Question: at what biaxial strain in the (0001) plane does the density of LaCuO2 (R-3m) reach 5.623 g/cm³, within 0.020 g/cm³? I answered this with SCAN+rVV10 calculations in VASP 6.6.1. There are no runs outside -2.4, -1.2, 0, +1.2 and +2.4 %, so intermediate settings cannot be checked.

The initial calculation at 0 % gives 5.454 g/cm³.
The last value is too low, and stretching a crystal usually lowers its density. The next setting is therefore −1.2 %, with a result of 5.540 g/cm³.
From a linear estimate the target lies at about −2.4 %, so next is −2.4 %, the closest available. It gives 5.626 g/cm³.
That is within the tolerance of the target, so the search stops here after three runs.

Below is the complete record of runs, in chronological order.

| strain (%) | density (g/cm³) |
|---|---|
| 0 | 5.454 |
| −1.2 | 5.540 |
| −2.4 | 5.626 |